For 14 sheets that contain silicon I look for an electron affinity of 4.52 eV, allowing 0.10 eV. The electron affinity is calculated in GPAW with PBE, one candidate after another. For each candidate, the table gives its band gap from earlier calculations.

| candidate | band gap (eV) |
|---|---|
| SiGe3C4 | 2.188 |
| CrSiTeS2 | 0.927 |
| CrSiS3 | 0.991 |
| SiGe5P6 | 1.560 |
| Si5GeP6 | 1.830 |
| Si2GeP3 | 1.765 |
| ZnSiBr6 | 2.344 |
| SiAs | 1.712 |
| SiGeSn2Se6S2 | 0.386 |
| SiGeSn2Se2S6 | 0.583 |
| SiC | 2.526 |
| CdSiCl6 | 3.732 |
| SiF4 | 6.601 |
| SiS2 | 3.406 |

The choice is guided by a trend seen earlier for sheets that contain silicon. Where the band gap is larger, the electron affinity is mostly smaller. I start with SiGe5P6 and obtain 4.17 eV. The value falls short of the target. Next comes CrSiTeS2, with a smaller band gap of 0.927 eV, and it gives 4.57 eV. The search is complete after two runs, since this is the crystal sought.